Crystals that contain cadmium: finding a match for a target Fermi velocity

Goal: find, among 12 crystals that contain cadmium, a crystal with a Fermi velocity of 8.832 ×10⁵ m/s, within 0.300 ×10⁵ m/s. We run revTPSS in VASP on one candidate at a time. The table below collects the mean nearest-neighbour distance of the candidates, as found in earlier calculations.

| candidate | mean nearest-neighbour distance (Å) |
|---|---|
| HgCdTe2 (P-6m2) | 2.8059 |
| Cd2Ge (antifluorite) | 2.7833 |
| CdNiPt2 (C2/m) | 2.6797 |
| MnCdTeSe (P3m1) | 2.8142 |
| CdBi2 (P6/mmm) | 3.2232 |
| ScCdAg2 (Heusler) | 2.8849 |
| CdTe (rock salt) | 3.0210 |
| CdGeN2 (R-3m) | 1.8789 |
| CdO (rock salt) | 2.3652 |
| CdPb (WC type) | 3.2942 |
| CdAgSb (half-Heusler) | 2.8417 |
| CdSnAs2 (R-3m) | 2.8181 |

Looking at earlier results for crystals that contain cadmium, we see that a larger mean nearest-neighbour distance usually comes with a higher Fermi velocity. That tells us where to look.

1. First up is HgCdTe2: 2.772 ×10⁵ m/s.
2. Since the result is below the target, we pick CdPb with its larger mean nearest-neighbour distance of 3.2942 Å. That gives 12.345 ×10⁵ m/s.
3. The linear estimate from the last two results says mean nearest-neighbour distance should be about 3.1150 Å. We take CdTe, with 3.0210 Å, the closest left, and get 5.446 ×10⁵ m/s.
4. Fitting a straight line through the last two results, we'd want a mean nearest-neighbour distance of roughly 3.1551 Å. CdBi2 comes closest among the rest at 3.2232 Å. It gives 8.904 ×10⁵ m/s.

That matches the target of 8.832 ×10⁵ m/s within the tolerance, so this crystal is the one we wanted.